The task is to find, among 10 point defects in crystals that contain indium, a crystal with a substitution energy of -0.675 eV, within 0.100 eV. Candidates are calculated one at a time with PET-OMAD-S+D3(BJ) in UPET.

For each candidate, the change in volume per atom from previous calculations is given in the table below.

| candidate | crystal structure | defect | change in volume (%) |
|---|---|---|---|
| InAlN2 | P3m1 | Sc-doped, cell of 36 atoms | -0.6 |
| AlInAs2 | P3m1 | Si-doped, cell of 36 atoms | -0.3 |
| GaIn3AsP3 | Cm | Cd-doped, cell of 32 atoms | -0.1 |
| GaIn2As3 | I-4m2 | S-doped, cell of 30 atoms | -0.4 |
| AlGaIn2As4 | R3m | Si-doped, cell of 32 atoms | -0.3 |
| CuInS2 | I-42d | As-doped, cell of 32 atoms | 1.5 |
| Al5In2Sb6As | Cm | Ga-doped, cell of 28 atoms | -0.2 |
| In2SbP | P-4m2 | Sn-doped, cell of 32 atoms | 0.0 |
| GaInCu2O4 | P-3m1 | Hg-doped, cell of 32 atoms | 4.3 |
| InAgS2 | I-42d | Cd-doped, cell of 32 atoms | -0.3 |

The choice of candidates follows a trend seen in earlier results for point defects in crystals that contain indium, where a larger change in volume per atom mostly goes with a higher substitution energy. For Sn-doped In2SbP, the first candidate, the substitution energy comes out as 0.656 eV. Too high. Moving to a smaller change in volume per atom, the next candidate is Sc-doped InAlN2 (-0.6 %), with a result of -3.600 eV. Drawing a straight line through the two latest results gives a change in volume per atom of roughly -0.2 %. Among the candidates left, Ga-doped Al5In2Sb6As (-0.2 %) is closest and gives -0.056 eV. With the result too high, the search turns to a smaller change in volume per atom. S-doped GaIn2As3, with -0.4 %, gives -0.716 eV. The result agrees with the target of -0.675 eV within the tolerance. The search ends with this crystal.